**Finding a crystal with a chosen volume per atom among crystals of two elements**

For a set of 13 crystals of two elements, the task is to find one with a volume per atom of 18.7 Å³, within 1.0 Å³. Candidates are calculated one by one with r2SCAN in the unnamed code. Below, the table lists the mean atomic mass of each candidate, which is already known.

\begin{tabular}{lrr}
\hline
candidate & structure & mean atomic mass (u) \\
\hline
ScIn3 & Cu3Au type & 97.35 \\
Bi2Te & I4\_1/amd & 181.85 \\
Zr2B & P6/mmm & 64.42 \\
Cd3O & Pm-3n & 88.31 \\
GaSi2 & cubic Laves & 41.96 \\
WSi2 & P6\_222 & 80.00 \\
YbOs & CsCl type & 181.64 \\
Ga2O3 & corundum & 37.49 \\
In2Sb & P4/nmm & 117.13 \\
NaF & zinc blende & 20.99 \\
PbSe2 & I4/mcm & 121.71 \\
K2Br3 & P-3m1 & 63.58 \\
TiH & P4\_2/mmc & 24.44 \\
\hline
\end{tabular}

Among crystals of two elements, a higher mean atomic mass has mostly come with a larger volume per atom in earlier results. The search used this to decide which candidate to try.

We start with PbSe2, which gives a volume per atom of 27.3 Å³. Because this is too high, we move to a lower mean atomic mass and calculate Zr2B, whose mean atomic mass is 64.42 u. This gives 16.5 Å³. The last two results give a linear estimate of about 76.09 u for the mean atomic mass. Among the candidates left, WSi2 is closest with 80.00 u, and its result is 13.3 Å³. Against the rule of thumb, WSi2 gives a result further from the target. The mean atomic mass alone therefore does not decide the outcome, and the search goes on. Since the value is too low, the next candidate is In2Sb, with a higher mean atomic mass of 117.13 u. Its result is 28.1 Å³. A straight line through the last two results suggests a mean atomic mass near 93.55 u. Of those remaining, ScIn3 (97.35 u) is closest, and it gives 22.7 Å³. A straight line through the last two results puts the target at a mean atomic mass of about 82.70 u. Of the remaining candidates, Cd3O comes nearest (88.31 u), and it gives 18.1 Å³. This crystal is therefore the one the search was looking for.